The task is to locate the strain along [110] under uniaxial stress for which the density of BaIn2 (P4/nmm) equals 6.23 g/cm³, with a tolerance of 0.01 g/cm³. All runs use PBEsol in the unnamed plane-wave code. Because the runs were restricted to -4.5, -3, -1.5 and 0 %, intermediate settings are not considered here.

A first calculation is made at 0 % and gives 6.12 g/cm³.

Given that stretching a crystal usually lowers its density, and that the present value is too low, the setting -3 % follows. Its result is 6.23 g/cm³. With this value inside the tolerance, no further runs are needed.